For NbN (WC type), we seek the share of N replaced by C giving a density of states near the Fermi level of 0.18 states/eV per atom, with a tolerance of 0.03 states/eV per atom, from PBEsol calculations carried out in the unnamed plane-wave code. Calculations are available only at 0, 25, 50, 75 and 100 %.

A first run at 100 % returns 0.75 states/eV per atom.

The first run sat at the edge of the available settings and exceeded the target. The search therefore moved inward to 50 %, where the result was 0.49 states/eV per atom.

The last step moved in the right direction but not far enough, so the next run is at 25 %, further on. It gives 0.36 states/eV per atom.

The change went the right way but fell short. Continuing to 0 % gives 0.16 states/eV per atom.

The target of 0.18 states/eV per atom is thus met within the tolerance, and the search stops here.

In order of execution, the runs are as follows.

| share replaced (%) | DOS within 0.4 eV of the Fermi level (states/eV per atom) |
|---|---|
| 100 | 0.75 |
| 50 | 0.49 |
| 25 | 0.36 |
| 0 | 0.16 |